The task: find, among 8 crystals that contain zinc, a crystal whose effective electron mass is 0.103 mₑ, within 0.005 mₑ. Each candidate gets its own PBE calculation in VASP 6.6.1. Earlier calculations give the band gap of each candidate:

```
candidate     structure  band gap (eV)
ZnCd3Te2SeS        Pmm2          0.454
ZnCd4Te2Se2S         Cm          0.370
Zn2Cd2SeS3           Pm          0.870
CaZnCd2O4            Cm          0.724
ZnIn2Se4          I-42m          0.827
Zn2Ga2O5       P6_3/mmc          1.005
ZnAg2SiSe4           P1          0.495
TiZnNiO4           Imma          0.552
```

For crystals that contain zinc, earlier results link a larger band gap to a larger effective electron mass in most cases. We let this steer the search. Our first choice, CaZnCd2O4, yields 0.172 mₑ. We need a lower value, so we choose ZnAg2SiSe4, with a smaller band gap of 0.495 eV. Its result is 0.101 mₑ. This crystal meets the requirement, and we end the search.